# Screening crystals that contain silicon for a given effective hole mass

Which of 11 crystals that contain silicon has an effective hole mass of 0.96 mₑ, within 0.07 mₑ? We calculate the effective hole mass one candidate at a time with r2SCAN+rVV10 in the unnamed code.

Earlier calculations already provide the band gap for every candidate, listed here.

| candidate | structure | band gap (eV) |
|---|---|---|
| MgZnSi2N4 | Pc | 4.06 |
| MgSiAsP | I2_12_12_1 | 1.48 |
| Hf2SiSnO8 | Cmm2 | 3.62 |
| SnSiO4 | Immm | 3.13 |
| SiGeS4 | P-4m2 | 1.74 |
| Si3GeSn4O16 | Immm | 2.70 |
| Zr2SiSnO8 | Cmm2 | 3.33 |
| Zn2SiSnP4 | I-4 | 1.43 |
| Si2SnO6 | C222 | 3.96 |
| Si3GeSn4O16 | Imm2 | 2.71 |
| MgSiO3 | R3c | 6.50 |

Earlier results for crystals that contain silicon show that those with a larger band gap mostly have a larger effective hole mass. This guides the choice of candidates.

1. The first result, for Si2SnO6, is 1.89 mₑ.
2. Since the value is above the target, we turn to MgSiAsP, with a smaller band gap of 1.48 eV. It returns 0.31 mₑ.
3. A straight line through the last two results puts the target at a band gap of about 2.50 eV. Of the remaining candidates, Si3GeSn4O16 (Immm) comes nearest (2.70 eV), and it gives 1.36 mₑ.
4. This is too high, so the next candidate has a smaller band gap: SiGeS4, with 1.74 eV. It gives 0.98 mₑ.

That meets the target of 0.96 mₑ within the tolerance. The search ends here, after four runs.